The task is to pick from 11 point defects in crystals that contain molybdenum the one whose change in volume per atom comes within 0.06 % of -0.69 %. Calculations with PBE+D3(BJ) in VASP 6.6.1 are run for one candidate at a time. From earlier calculations we have the distance to the site's neighbours for each candidate. These values are shown below.

| candidate | crystal structure | defect | mean distance to neighbours (Å) |
|---|---|---|---|
| WMoSe4 | P-6m2 | V-doped, +2.4% biaxial strain in the (0001) plane, cell of 24 atoms | 2.49 |
| Mo4TeSe5S2 | P3m1 | Cl-doped, cell of 36 atoms | 2.50 |
| ReMoSeS3 | P3m1 | Sb-doped, −3% biaxial strain in the (0001) plane, cell of 24 atoms | 2.81 |
| ReMo3Se8 | Pmm2 | Ti-doped, cell of 24 atoms | 2.52 |
| TiMoSe2S2 | P-6m2 | N-doped, cell of 24 atoms | 1.96 |
| MoSeS | P-3m1 | 12.5% N, −3% biaxial strain in the (0001) plane | 1.98 |
| ReMoTeS3 | P3m1 | Sb-doped, cell of 24 atoms | 2.80 |
| MoTeSe | R3m | S-doped, cell of 48 atoms | 2.40 |
| TaW2MoS8 | Pmm2 | Bi-doped, cell of 24 atoms | 2.65 |
| WMo2Se3S3 | Cm | 11.1% P | 2.43 |
| Mo4Se3S5 | P3m1 | As-doped, cell of 36 atoms | 2.54 |

For point defects in crystals that contain molybdenum, earlier results indicate that distance to the site's neighbours and change in volume per atom mostly rise together: those with a larger distance to the site's neighbours tend to have a larger change in volume per atom. We let this steer the search.

Beginning with MoSeS with 12.5% N, we find -0.84 %. We are below the target and therefore move to a larger distance to the site's neighbours. For S-doped MoTeSe, at 2.40 Å, we find -0.68 %. With this result the search ends, since the crystal matches the target of -0.69 %.